Matching a target volume per atom within a set of crystals of four elements

We calculate the volume per atom of 10 crystals of four elements one by one with PBE in Quantum ESPRESSO until one reaches 29.9 Å³ within 0.7 Å³.

For all candidates, the mean atomic mass is known in advance, as the following table shows.

```
candidate	structure	mean atomic mass (u)
La2BeAs2Te	P-6m2	94.05
Sr2Ag2SbAs	P-6m2	97.94
Sr2NbRuO6	P4/mmm	46.52
Cd3Hg3Se5S	P3m1	113.83
Al5Ga3B2As10	R3m	55.75
Hf2Si6Ge3C5	P3m1	50.21
NbFePb2O6	Pmm2	65.91
Zr4Co4Sb3As	P-43m	86.74
HfNbAlC	P-6m2	77.60
LiLaRu2O6	P4/mmm	44.40
```

Earlier results establish a rule that holds for crystals of four elements: the mean atomic mass and the volume per atom mostly rise together. This rule steers the search.

1. Our first calculation, for Sr2NbRuO6, gives a volume per atom of 13.0 Å³.
2. We continue with Sr2Ag2SbAs, whose mean atomic mass is higher at 97.94 u, because the last result is too low. This yields 27.4 Å³.
3. Drawing a straight line through the two latest results, we expect the target at a mean atomic mass of about 106.87 u. We take Cd3Hg3Se5S, at 113.83 u the closest left, and obtain 29.7 Å³.

This crystal is the one the search looks for, so it ends here.